The aim is to find the biaxial strain in the (001) plane at which the volume per atom of InAs (zinc blende) reaches 27.46 Å³, within 0.03 Å³. This is determined by a series of r2SCAN+D3(BJ) calculations in the unnamed code. Within this study, a crystal can be evaluated at -2.4, -1.6, -0.8 and 0 % only.

At 0 %, the initial calculation yields 28.08 Å³.

So far the value is too high. It is known that stretching a crystal usually gives it more volume. The search therefore moves to -1.6 %, and the result is 27.67 Å³.

A linear estimate from the last two runs places the target near -2.42 %. The closest setting available is -2.4 %, which yields 27.45 Å³.

This agrees with the target of 27.46 Å³ within the tolerance, and the search ends after three runs.